**Ionisation energy across films with (11-20) faces**

Among 10 films with (11-20) faces, I searched for one with an ionisation energy of 5.64 eV, within 0.03 eV. The calculations used PBEsol in the unnamed plane-wave code, one candidate per run. From earlier calculations we have the band gap for each candidate:

```
candidate             crystal structure                     film  band gap (eV)
In4AsP3(11-20)                      R3m                    4.2 Å            1.7
Mg2ZnCdO4(11-20)                   P3m1                    8.3 Å            1.5
In20Sb2As3P15(11-20)                  –  10 Å, Sb at the surface            0.9
Ga4InP5(11-20)                      R3m                    5.9 Å            0.4
Si2Ge3C(11-20)                     P3m1                    3.7 Å            0.5
AlInSbAs(11-20)                    P3m1                    4.3 Å            1.7
AmRbO2F2(11-20)                    R-3m                    4.2 Å            0.2
Zn3HgS4(11-20)                     P3m1                    7.7 Å            1.9
In20As3P15N2(11-20)                   –   10 Å, N at the surface            0.8
Ga2In2AsN3(11-20)                   R3m                    5.3 Å            0.3
```

For films with (11-20) faces, earlier results link the two properties. Those with a larger band gap mostly have a higher ionisation energy. I picked candidates on that basis.

The search began with Zn3HgS4(11-20). That gives 6.05 eV. Too high, so I picked Mg2ZnCdO4(11-20), whose band gap is smaller at 1.5 eV. Its result is 5.62 eV. With 5.62 eV, Mg2ZnCdO4(11-20) is within the tolerance. The search ended after two runs.